## Finding the strain along [010] under uniaxial stress that gives CdSn2O3 (C2/m) a chosen density

The task is to find the strain along [010] under uniaxial stress at which the density of CdSn2O3 (C2/m) reaches 6.322 g/cm³, within 0.008 g/cm³. Calculations with PET-OMAD-S in UPET 0.3.1 answer it. Only -2.4, -1.2, 0, +1.2 and +2.4 % can be used. Other settings are not available for runs.

First run: at 0 %, the value is 6.250 g/cm³. So far the result is too low. Since stretching a crystal usually lowers its density, the search moves to −1.2 %. That run gives 6.290 g/cm³.

A linear estimate from the last two runs points to about −2.2 %. The closest setting that can be used is −2.4 %. The result there is 6.325 g/cm³. The result meets the target of 6.322 g/cm³ within the tolerance. The search stops after three runs.